# Screen of crystals that contain silicon by effective hole mass

The target is an effective hole mass of 1.901 mₑ, with a tolerance of 0.070 mₑ, among 9 crystals that contain silicon. Each candidate is calculated in turn with revTPSS in VASP. The geometries come from an earlier relaxation with PBE.

The table below lists the band gap of each candidate, taken from earlier calculations.

```
candidate	structure	band gap (eV)
TiSiC2	R3m	1.214
TiSiC2	P6_3mc	0.996
Li2In2SiGe3O12	P1	2.800
TaInSi2O8	I-4m2	3.619
Si9Ge5	Cm	0.507
Li2Al2SiGe3O12	P1	3.767
MnSiCO	Cm	1.341
Si3GeO8	Cmmm	3.765
TaAlSi2O8	I-4m2	3.851
```

Within crystals that contain silicon, earlier results point to a larger effective hole mass for those with a larger band gap, in most cases. This serves as a guide in the search.

The first candidate is Si3GeO8, and its effective hole mass comes out as 1.259 mₑ. That is too low, so a crystal with a larger band gap comes next: TaAlSi2O8, with 3.851 eV. It gives 1.931 mₑ. TaAlSi2O8 meets the target with 1.931 mₑ, close enough to 1.901 mₑ, after two runs.